Matching a target bulk modulus within crystals of space group Cm

This search covers 10 crystals of space group Cm. The target bulk modulus is 31 GPa, within 5 GPa. Candidates are calculated one after the other with PET-MAD-S 1.6 in UPET.

Table: mean nearest-neighbour distance for each candidate, from earlier calculations.

| candidate | mean nearest-neighbour distance (Å) |
|---|---|
| Si2Sn | 2.4333 |
| Sn2Bi2Te5 | 3.0210 |
| Sc5InN6 | 2.1408 |
| Li2CuTeS3I | 2.4043 |
| Mg2Zn3Cd2HgTe8 | 2.7026 |
| Al5InN6 | 1.9038 |
| AlIn4Sb3As2 | 2.6328 |
| Al2B4P5N | 1.8690 |
| Al8GaInP10 | 2.3737 |
| Ir3Te2Se4 | 2.5185 |

Earlier data on crystals of space group Cm: mean nearest-neighbour distance and bulk modulus mostly move in opposite directions. So a larger mean nearest-neighbour distance points to a lower bulk modulus. This guides the selection.

First candidate: Ir3Te2Se4. Its bulk modulus comes out at 95 GPa.

Too high. So the next candidate has a larger mean nearest-neighbour distance. This is Sn2Bi2Te5, at 3.0210 Å. Result: 29 GPa.

The result is within the tolerance. This crystal is the answer. The search took two runs.